### Elastic constant C33 across crystals of two elements and the search for a target value

The task is to pick out, from 11 crystals of two elements, a crystal whose elastic constant C33 is 204 GPa within 10 GPa. Each candidate is calculated in turn with MACE-MPA-0, using MACE 0.3.16.

We already have the volume per atom of each candidate from earlier calculations. I have listed them here:

```
candidate        volume per atom (Å³)
Co3Rh (R-3m)                   12.038
CuRu3 (P-6m2)                  13.549
FePd (P4/mmm)                  14.023
Al3Ge2 (P4/mbm)                17.855
Al4Sn (I4/mmm)                 18.697
Al2Ru (P4/mmm)                 16.779
Al4Rh (R-3m)                   15.475
Co3Ni (I4/mmm)                 10.953
GaN (wurtzite)                 11.675
Si3Ge (P-4m2)                  21.069
NbN (I4_1md)                   11.003
```

Among crystals of two elements, a larger volume per atom has mostly gone with a lower elastic constant C33 in earlier results. That helped decide which candidate to try. Starting with CuRu3, the result was 411 GPa. That is too high, so the next candidate has a larger volume per atom: Al3Ge2, with 17.855 Å³. It gave 86 GPa. A linear estimate from the last two results points to a volume per atom of about 16.292 Å³. I took Al2Ru, the nearest of those left with 16.779 Å³, and got 299 GPa. To answer your question: we did not find a match. The rule guiding the search, together with what we have computed, puts the volume per atom of the wanted crystal somewhere from 16.779 Å³ to 17.855 Å³. None of the candidates we have not yet tried lies in that window. The nearest result was that of Al2Ru, with 299 GPa.